We look for a density of 2.753 g/cm³, within 0.200 g/cm³, among 11 crystals that contain phosphorus. Each candidate gets its own r2SCAN+D3(BJ) calculation in VASP.

The following table gives the mean atomic mass, known in advance, for all candidates:

| candidate | mean atomic mass (u) |
|---|---|
| Ga5As2P3 (R3m) | 59.14 |
| In3SbP2 (P3m1) | 88.03 |
| SnPbP2 (P3m1) | 96.96 |
| Y2Bi2PCl (P3m1) | 110.37 |
| AlBP2 (P-4m2) | 24.93 |
| Sr2AuP (Heusler) | 100.80 |
| KP3 (I4/mcm) | 33.00 |
| AlB7P8 (Fmm2) | 21.90 |
| B2PN (Cmm2) | 16.65 |
| Al3InP4 (P-43m) | 39.96 |
| Al2InAsP4 (P3m1) | 45.95 |

Earlier work on crystals that contain phosphorus links mean atomic mass to density. A higher mean atomic mass mostly comes with a higher density. The choice of candidates follows this.

1. The search begins with B2PN. The result is 2.150 g/cm³.
2. The result is below the target, so we pick a crystal with a higher mean atomic mass. This is AlBP2, with 24.93 u. It yields 2.648 g/cm³.

Its result lies within the tolerance of the target value, 2.753 g/cm³. This crystal is the one sought.